### Finding the biaxial strain in the (001) plane that gives Sr2SnPbO6 (C2/m) the right mean nearest-neighbour distance

The question is which biaxial strain in the (001) plane gives Sr2SnPbO6 (C2/m) a mean nearest-neighbour distance of 2.178 Å, within a tolerance of 0.001 Å. Each step is a calculation with CHGNet 0.3.0+D3(BJ), carried out in the chgnet package. Because runs can only be performed at 0, +1.5, +3 and +4.5 %, the question comes down to choosing among these settings.

To begin with, a run at +3 % gives 2.186 Å. So far the result is too high. Physics offers a guide here: stretching a crystal usually moves its atoms apart. Following that hint, the next run uses 0 % and yields 2.171 Å. Fitting a straight line to the last two points puts the target near +1.4 %. At +1.5 %, the nearest setting available, the result is 2.178 Å. The result sits close enough to the target to count as a hit, and the search finishes after three runs.